To find where the density of states near the Fermi level of TiCu (P4/nmm) comes to 0.87 states/eV per atom, within 0.01 states/eV per atom, we vary the thickness of a film with (100) faces and calculate each setting with PBE in VASP 6.6.1. Each candidate setting must come from this list: 4.7, 6.3, 7.8 and 9.4 Å.

At 4.7 Å, the calculation returns 1.15 states/eV per atom.

The search starts at an extreme setting, and the value there is too high. That leaves only one direction to go. Setting 6.3 Å comes next and yields 1.11 states/eV per atom.

We continue in the same direction to 7.8 Å and obtain 0.99 states/eV per atom.

That step helped but fell short, and the next run goes further, to 9.4 Å, yielding 0.87 states/eV per atom.

At 9.4 Å, the result of 0.87 states/eV per atom lies within the tolerance, and the search ends after four runs.